At which strain along [100] under uniaxial stress does the uniaxial stress of ZrO2 (P2_1/c) come to −5.84 GPa, within 0.60 GPa? Calculations with rigid-ion Morse, performed in LAMMPS, are used to answer this. Calculations are available only at the following settings: -2.4, -1.2, +1.2 and +2.4 %.

The first run, at +1.2 %, gives 2.97 GPa.
At this stage the result is too high. It is known that more stretching needs more tensile stress. The search therefore moves to −2.4 %, where the value is −6.06 GPa.
This is within the tolerance of the target, and the search ends.